# Steering Ru (hcp) towards a target volume per atom through the strain along [11-20] under uniaxial stress

We set out to find which strain along [11-20] under uniaxial stress gives Ru (hcp) a volume per atom of 13.44 Å³, within 0.01 Å³, by calculating with r2SCAN in GPAW 26.7.0. The calculations can only be run at a fixed set of settings, however: -1.5, -0.75, 0, +0.75 and +1.5 %.

At 0 %, the starting point, the result is 13.55 Å³.
Because stretching a crystal usually gives it more volume, a value that is too high points towards −0.75 %. Running that setting yields 13.49 Å³.
Drawing a straight line through the two most recent results puts the target near −1.38 %. We run at −1.5 %, the closest setting on offer, and get 13.44 Å³.
That lies within the tolerance, and no further runs are needed.